Using PBE+D3(BJ) in VASP, we calculate the ionisation energy of 14 sheets that contain tungsten one by one until a value of 5.06 eV, within 0.05 eV, is found.

The following table lists the mean nearest-neighbour distance of the candidates, taken from earlier calculations.

```
candidate                  form  mean nearest-neighbour distance (Å)
WMo2Se2S4          single layer                               2.4286
W5Se4S6            single layer                               2.4402
WTeSe                  4 layers                               2.6059
Cu2WSe2S2          single layer                               2.2972
WMo3S8             single layer                               2.4026
TaWS4              single layer                               2.4269
V2WMoO10           single layer                               1.7283
WMoTe2Se2          single layer                               2.6150
WMoTe4                 2 layers                               2.7403
WS3                    3 layers                               2.2024
WTeS               single layer                               2.5067
WSe2       parallel, Se over Se                               2.5378
WMoO4              single layer                               2.0377
WMoSe4             single layer                               2.5340
```

Among sheets that contain tungsten, a larger mean nearest-neighbour distance mostly goes with a lower ionisation energy, according to earlier results. The search uses this trend.

The calculation begins with WMoTe2Se2 and yields 4.86 eV.

Being below the target, the result calls for a smaller mean nearest-neighbour distance. The next candidate, WMoSe4 at 2.5340 Å, gives 5.17 eV.

From the last two results, a linear estimate suggests a mean nearest-neighbour distance of about 2.5627 Å. Among the remaining crystals, WSe2 (2.5378 Å) is closest, and its value is 5.03 eV.

This crystal meets the target, and no further candidates are examined.